The question is which strain along [010] under uniaxial stress gives Ge4TeSe2S (Pm) a volume per atom of 24.25 Å³, within a tolerance of 0.01 Å³. Each step is a calculation with rev-vdW-DF2, carried out in VASP 6.6.1. Because runs can only be performed at 0, +1.5, +3 and +4.5 %, the question comes down to choosing among these settings.

To begin with, a run at +4.5 % gives 24.35 Å³.

So far the result is too high. Physics offers a guide here: stretching a crystal usually gives it more volume. Following that hint, the next run uses +1.5 % and yields 24.17 Å³.

A linear estimate from the last two runs points to roughly +2.8 %, so the next run uses the nearest available setting, +3 %, and yields 24.25 Å³.

This result is close enough to the target of 24.25 Å³, and the search stops.